Among 11 indium-doped crystals that contain oxygen, one is sought whose change in volume per atom equals 4.78 % to within 0.10 %. Candidates are calculated in turn with PBEsol, using Quantum ESPRESSO 7.5. For each of the candidates, the distance to the site's neighbours is already known from previous calculations and is shown below.

\begin{tabular}{lrrr}
\hline
candidate & crystal structure & defect & mean distance to neighbours (Å) \\
\hline
Sr2NiMoO6 & I4/m & In-doped, cell of 40 atoms & 2.097 \\
Zn2SiO4 & I-42d & In-doped, cell of 28 atoms & 2.028 \\
MgZnO2 & Pmn2\_1 & In-doped, cell of 32 atoms & 2.096 \\
SiGeO4 & I4\_1md & In-doped, cell of 36 atoms & 2.044 \\
Zn2GeSnO6 & R3 & In-doped, cell of 40 atoms & 2.075 \\
ZrHfTi2O8 & Pm & In-doped, cell of 24 atoms & 2.106 \\
AlCoO3 & R-3 & In-doped, cell of 40 atoms & 2.112 \\
WSnO5 & C2 & In-doped, cell of 28 atoms & 2.146 \\
Ba2ZrSnO6 & P4/mmm & In-doped, cell of 40 atoms & 2.135 \\
ZnCdO2 & P3m1 & In-doped, cell of 32 atoms & 2.057 \\
ScAlO3 & R32 & In-doped, cell of 40 atoms & 2.153 \\
\hline
\end{tabular}

The choice follows a trend seen in earlier results for indium-doped crystals that contain oxygen, in which a larger distance to the site's neighbours mostly goes with a smaller change in volume per atom.

1. The search begins with In-doped ZnCdO2. Its change in volume per atom is calculated to be −0.25 %.
2. The value lies below the target. The search therefore turns to In-doped Zn2SiO4, whose distance to the site's neighbours of 2.028 Å is smaller, and obtains 4.81 %.

This crystal therefore meets the requirement, and the search ends.